There are 12 candidates, all crystals of space group R3m. The goal is a mean nearest-neighbour distance of 2.664 Å, with a tolerance of 0.020 Å. Calculations use PBEsol in ABINIT, one crystal at a time. The table below gives the known mean atomic mass of each candidate.

| candidate | mean atomic mass (u) |
|---|---|
| TlCdSbS | 117.65 |
| YAlO3 | 32.78 |
| GaInO3 | 46.51 |
| LiAgCl2 | 46.43 |
| Al4AsP3 | 34.47 |
| Zn5Se4S | 67.48 |
| Ga4AsP3 | 55.84 |
| In4AsP3 | 78.39 |
| InAlN2 | 42.45 |
| InGaZnO4 | 44.85 |
| CdZnS2 | 60.48 |
| TaSiC2 | 58.26 |

Earlier results for crystals of space group R3m show a trend. Those with a higher mean atomic mass mostly have a larger mean nearest-neighbour distance. This guides the choice.

1. The opening candidate, Zn5Se4S, yields 2.401 Å.
2. The value lies below the target. A candidate with a higher mean atomic mass is needed. In4AsP3, at 78.39 u, gives 2.556 Å.
3. Too low. TlCdSbS, with a higher mean atomic mass of 117.65 u, comes next. It yields 2.673 Å.

The result matches 2.664 Å. This crystal is the answer.